# Selection among crystals of space group R3m by transverse speed of sound

Among 12 crystals of space group R3m, one with a transverse speed of sound of 3.2 km/s is sought. The tolerance is 0.1 km/s. Calculations run one by one with UPET and PET-OMAD-S+D3(BJ).

The following table shows the mean nearest-neighbour distance for each candidate. The values come from earlier calculations.

```
candidate    mean nearest-neighbour distance (Å)
AlIn4As5                                  2.5530
YInB2N4                                   1.9066
Al4SbAs3                                  2.4562
Al4In3As4P3                               2.4572
Zn7Se3S4                                  2.3255
AlBAsN                                    1.7772
In5BiSb4                                  2.7957
Al2AsP                                    2.3713
Ga5In2P7                                  2.3560
Si7SnC8                                   1.8847
Al4B3As6N                                 2.0854
Al7Sb2As5                                 2.4679
```

Among crystals of space group R3m, a larger mean nearest-neighbour distance mostly goes with a lower transverse speed of sound. This rule comes from earlier results. It is used to pick the next candidate.

First, Al7Sb2As5 is calculated. It gives 2.8 km/s. The target is higher. Hence Ga5In2P7 is tried, whose mean nearest-neighbour distance is smaller at 2.3560 Å. Its value is 2.9 km/s. The linear estimate from the last two results is a mean nearest-neighbour distance of roughly 2.0203 Å. Al4B3As6N, with 2.0854 Å, is the closest of those left, and its result is 3.1 km/s. With this result the search is complete after three runs. This crystal is the answer.